To find which of 13 crystals of space group I-4m2 has a band gap of 0.76 eV within 0.09 eV, I calculated the band gap for one candidate at a time with HSE06 in VASP 6.6.1. Here are the formation energies of the candidates, taken from calculations done before:

```
candidate   formation energy (eV/atom)
ZrHfSiGeO8                     -3.0457
KLiCdTe2                       -0.9815
In2CuBiSe2                     -0.3464
KLiHgTe2                       -0.8576
Mg3Hg2Se5                      -0.9675
Al3As2P                        -0.6644
KLiZnTe2                       -0.9884
Mg4CdSe3S2                     -1.3258
In3As2P                        -0.3513
Zn4CdSe3S2                     -0.8539
Ga2In3P5                       -0.3746
Al4GaAs3P2                     -0.6248
Sc2AgAsSe2                     -1.1469
```

What helps in picking candidates is that, for crystals of space group I-4m2, earlier results mostly pair a higher formation energy with a smaller band gap.

For KLiZnTe2, the first one tried, the band gap is 2.36 eV.

We are above the target, so I chose In2CuBiSe2, which has a higher formation energy (-0.3464 eV/atom). The calculation gives 0.00 eV.

Fitting a straight line to the last two results gives a formation energy of about -0.5531 eV/atom. The remaining candidate closest to that is Al4GaAs3P2 (-0.6248 eV/atom), and it comes out at 2.17 eV.

A linear estimate from the last two results suggests a formation energy of about -0.4439 eV/atom. Among those left, Ga2In3P5 is closest with -0.3746 eV/atom. Its result is 1.76 eV.

That is too high, so the next candidate should have a higher formation energy: In3As2P, with -0.3513 eV/atom. It gives 0.70 eV.

So this crystal is the one, found after five runs.